## Picking a crystal by minimum direct gap from among crystals that contain sulfur

Which of these 12 crystals that contain sulfur has a minimum direct gap of 1.5 eV? We accept anything within 0.1 eV and check candidates one by one with WC calculations in GPAW. We took the structures as relaxed with HSE06 and did not relax them again. Here is the mean atomic mass of each candidate, known before the search starts.

| candidate | structure | mean atomic mass (u) |
|---|---|---|
| AlGa3Ag4S8 | C2 | 57.76 |
| Mg5CdS6 | C2/m | 35.52 |
| MgS | P4_2/mnm | 28.18 |
| Mg4Te3S | Cm | 64.01 |
| Cu2HgSiS4 | I-42m | 60.50 |
| SrAg2S2 | I4_1/amd | 73.50 |
| CdPb5S6 | C2/m | 111.73 |
| In2S3 | R-3c | 65.16 |
| Cd6SeS5 | P-62m | 76.14 |
| Mg6SeS5 | P-62m | 32.09 |
| ZrSiS4 | I4_1/amd | 41.26 |
| ZnGaAsS | R3m | 60.52 |

Earlier results give a useful rule for crystals that contain sulfur: where the mean atomic mass is higher, the minimum direct gap is mostly smaller. We let this guide the choice.

We start with In2S3, and its minimum direct gap comes out as 0.6 eV. With the value below the target, ZrSiS4 is tried next for its lower mean atomic mass of 41.26 u. The result is 1.5 eV. This is the one, so we stop the search here.